The goal is a crystal with a lattice parameter c of 4.986 Å, within 0.060 Å. The candidates are 10 crystals with the wurtzite structure. We compute them one after another with rSCAN in GPAW 26.7.0.

Each candidate is listed with its known mean atomic mass.

| candidate | mean atomic mass (u) |
|---|---|
| MgO | 20.2 |
| MgSe | 51.6 |
| AlAs | 51.0 |
| GeC | 42.3 |
| GeSn | 95.7 |
| ZnO | 40.7 |
| GaAs | 72.3 |
| GaP | 50.3 |
| CdS | 72.2 |
| GaN | 41.9 |

Earlier results for crystals with the wurtzite structure show that a higher mean atomic mass mostly goes with a larger lattice parameter c. This trend guides the choice of candidates.

We start with GeC, which gives 5.303 Å. The result is too high. We therefore pick a crystal with a lower mean atomic mass: ZnO, at 40.7 u. It gives 5.208 Å. Since the value is above the target, we try MgO, with a lower mean atomic mass of 20.2 u. This gives 5.027 Å. The search is complete after three runs, as this crystal meets the target within the tolerance.